# Finding a set minimum direct gap among crystals that contain germanium

Aim: find which of 11 crystals that contain germanium has a minimum direct gap of 2.1 eV, within 0.1 eV. The minimum direct gap is calculated with PBE in VASP, one candidate at a time.

Earlier calculations give the formation energy of each candidate. The table lists them.

```
candidate	formation energy (eV/atom)
HfGe3F10 (Pmmm)	-2.44
Ti2Ge3SnO9 (P4/mmm)	-1.66
K2Ag2GeSe4 (Fddd)	-0.64
Si2GeCO8 (P3)	-1.98
K4Na4SiGe3As8 (C2)	-0.34
BaZr2GeO6 (Pmm2)	-2.81
SiGeO4 (Pmn2_1)	-2.09
Hf2SiGeO8 (Cmmm)	-2.72
Ge5SnN8 (F-43m)	0.12
HfTi2Ge3O9 (P4/mmm)	-2.05
HfAl2GeO6 (P4/mmm)	-2.38
```

Guide for the search: in earlier results for crystals that contain germanium, the minimum direct gap is mostly smaller where the formation energy is higher.

1. The first candidate, BaZr2GeO6, gives 3.4 eV.
2. The last result is too high, so the search moves to a higher formation energy. Ti2Ge3SnO9 (−1.66 eV/atom) gives 2.1 eV.

This crystal is the one sought. The search ends.